Which of 11 crystals that contain tungsten has a Fermi velocity of 4.684 ×10⁵ m/s, to within 0.080 ×10⁵ m/s? The Fermi velocity is calculated for one candidate at a time, with PW91 in GPAW. Structural relaxation was done beforehand, with PBEsol. The mean atomic mass needs no calculation, as it is known for all candidates. It is shown in the table below.

```
candidate        mean atomic mass (u)
NbWC2 (Pmm2)                    75.19
WAs (I4_1md)                   129.38
HfWCN (P3m1)                    97.09
ZrWC2 (P-6m2)                   74.77
MnW (CsCl type)                119.39
VWC2 (Pmm2)                     64.70
TiWC2 (Pmm2)                    63.93
MnW (Cmmm)                     119.39
WMo2 (I4/mmm)                  125.25
CoIrRuW (Pmmm)                 134.02
HfWN2 (P3m1)                    97.59
```

Earlier results for crystals that contain tungsten show that those with a higher mean atomic mass mostly have a higher Fermi velocity, and we use this to guide the choice. For ZrWC2, the first candidate, the calculated Fermi velocity is 3.052 ×10⁵ m/s. The value lies below the target, and the next choice is therefore HfWN2, with a higher mean atomic mass of 97.59 u. Its result is 2.315 ×10⁵ m/s. This result for HfWN2 goes against the rule of thumb, moving away from the target. The mean atomic mass is evidently not the only factor, so the search goes on. Since the value is too low, we try CoIrRuW, whose mean atomic mass is higher at 134.02 u. The result is 4.725 ×10⁵ m/s. This crystal meets the requirement, so no further candidates need to be checked.